We want the biaxial strain in the (0001) plane at which Y2Sc2Al3N7 (R-3m) has a mean nearest-neighbour distance of 2.20 Å. A tolerance of 0.01 Å is allowed. The runs use PET-OMat-S in UPET 0.3.1. The setting is limited to a fixed set. It can take 0, +1.2, +2.4 and +3.6 %, and nothing in between.

The first run is at +3.6 %. It gives 2.25 Å.
So far the value is too high. Physics helps here: stretching a crystal usually moves its atoms apart. The next run therefore uses +1.2 % and gives 2.22 Å.
The last two runs define a straight line. It meets the target at roughly -0.4 %. At 0 %, the nearest setting, we get 2.20 Å.
This is within the tolerance. The search ends after three runs.

Table of runs, in the order made:

```
strain (%)	mean nearest-neighbour distance (Å)
3.6	2.25
1.2	2.22
0	2.20
```